How the pressure must be set to reach the wanted minimum direct gap in SrS (rock salt)

Task: determine the pressure for which the minimum direct gap of SrS (rock salt) equals 3.630 eV to within 0.010 eV, using HSE06 calculations in Quantum ESPRESSO 7.5. Structural relaxation had been carried out beforehand with PBEsol. We may carry out runs at 0, 2, 4, 6 and 8 GPa and at no intermediate or additional settings.

We start at 2 GPa and obtain 3.851 eV. The value is above the target. With a single run the direction is unknown, so we try 4 GPa, which gives 3.777 eV. A straight line through the two latest results meets the target near 8.0 GPa, so the next run is at 8 GPa: 3.631 eV. That lies within the tolerance, and the search is complete after three runs.